### The mean nearest-neighbour distance of ZrC (rock salt) as a function of share of Zr replaced by Ta: locating a target value

The question is at which share of Zr replaced by Ta the mean nearest-neighbour distance of ZrC (rock salt) reaches 2.35 Å, within 0.01 Å. We answer it with r2SCAN+D3(BJ)-ATM calculations in the unnamed plane-wave code. No settings other than 0, 25, 50, 75 and 100 % can be used for a run.

Run 1 is made at 75 %. Result: 2.25 Å.
This is too low, and one point alone does not tell us which way to move. The second run, at 50 %, gives 2.27 Å.
The last step went the right way but not far enough. We go further, to 25 %, and obtain 2.32 Å.
A straight line through the last two runs reaches the target at about 10 %. The nearest available setting is 0 %, which gives 2.35 Å.
With this, the target of 2.35 Å is met within the tolerance, and the search stops.